Among 9 crystals of space group R-3m that contain rhodium, one is sought with a Fermi velocity of 4.05 ×10⁵ m/s, within 0.05 ×10⁵ m/s. Since each Fermi velocity must be calculated with PBE in Quantum ESPRESSO, the candidates are taken one by one. For all candidates, the mean atomic mass is known in advance:

```
candidate  mean atomic mass (u)
TiAl2Rh                   51.19
Co2PtRh                  103.96
Co2NiRh                   69.87
PtRh                     149.00
CoRh                      80.92
Co2RhIr                  103.25
Cu3Rh                     73.39
RhRu3                    101.53
Co3Rh                     69.93
```

Earlier results for crystals of space group R-3m that contain rhodium show that those with a higher mean atomic mass mostly have a higher Fermi velocity. This guides the choice of the next candidate. The calculation for Co2PtRh, the first candidate, yields 3.31 ×10⁵ m/s. The result falls short of the target. The next candidate therefore has a higher mean atomic mass: PtRh (149.00 u), which gives 4.06 ×10⁵ m/s. This agrees with the target of 4.05 ×10⁵ m/s within the tolerance, which identifies the crystal sought after two runs.